## Screening crystals that contain tin for a target density

Among 14 crystals that contain tin, we seek one with a density of 3.971 g/cm³ ± 0.300 g/cm³, computing candidates in turn with PBEsol using GPAW 26.7.0.

Already known for all candidates is the mean atomic mass, shown below.

\begin{tabular}{lr}
\hline
candidate & mean atomic mass (u) \\
\hline
CuAgSn (P3m1) & 97 \\
CuAgPdSn (Pmn2\_1) & 99 \\
Ge3Sn5 (Cm) & 101 \\
Pt3SnTe8 (C2/m) & 144 \\
Cu5Au4Sn3 (P3m1) & 122 \\
Ge2SnSe3 (Cm) & 83 \\
ZnSnAs2 (I-42d) & 83 \\
Na6HgSn2 (C2/m) & 64 \\
Ag12Sn3Sb (Pmm2) & 111 \\
Mo6SnS8 (R-3) & 63 \\
ZrSnPb2O6 (Amm2) & 72 \\
SnPb5TeSe5 (P3m1) & 140 \\
Si5SnC6 (C2) & 28 \\
CoNiSnS4 (Cm) & 52 \\
\hline
\end{tabular}

Among crystals that contain tin, a higher mean atomic mass has mostly gone with a higher density in earlier results, and this guides the search. We start with Pt3SnTe8, whose density comes out as 9.371 g/cm³. The result exceeds the target. Next is ZrSnPb2O6, with a lower mean atomic mass of 72 u, which yields 8.512 g/cm³. To lower the result, the next candidate has a lower mean atomic mass: Si5SnC6 at 28 u, yielding 4.102 g/cm³. This is the crystal sought, found after three runs.